A worked search: matching a target electron affinity among films with (110) faces

The task is to pick, from 8 films with (110) faces, the one whose electron affinity is 3.592 eV within 0.090 eV. We work through the candidates one by one, using PBEsol in VASP 6.6.1. Here is the band gap for each candidate, as found in earlier calculations.

| candidate | crystal structure | film | band gap (eV) |
|---|---|---|---|
| CaYAsS(110) | P4/mmm | 11.4 Å | 0.250 |
| Mg4ZnO5(110) | C2/m | 8.5 Å | 1.727 |
| C(110) | diamond | 7.5 Å, H-capped | 2.176 |
| NaI(110) | rock salt | 11.3 Å | 3.168 |
| SnSeS(110) | I4_1md | 10.6 Å | 0.513 |
| In2PN(110) | – | 8 Å, N at the surface | 0.214 |
| SiGe(110) | zinc blende | 13.7 Å, H-capped | 0.814 |
| Mg2HgSi3N6(110) | – | 10 Å, Hg at the surface | 2.113 |

For films with (110) faces, earlier results suggest that a larger band gap usually goes with a smaller electron affinity. This helps us decide which candidate to try.

1. First up is NaI(110), for which we obtain 2.382 eV.
2. Too low. The next candidate should have a smaller band gap, so we take C(110), at 2.176 eV, and get 1.011 eV.
3. Against our expectation, C(110) gives a result further from the target. Clearly more than the band gap matters here, and we carry on. To bring the value up toward the target, we try CaYAsS(110), with a smaller band gap of 0.250 eV. The result is 3.737 eV.
4. The result is above the target. Following the rule of thumb, we move to a larger band gap and choose SiGe(110) (0.814 eV), which gives 3.592 eV.

This lies within the tolerance, so the search ends with this crystal.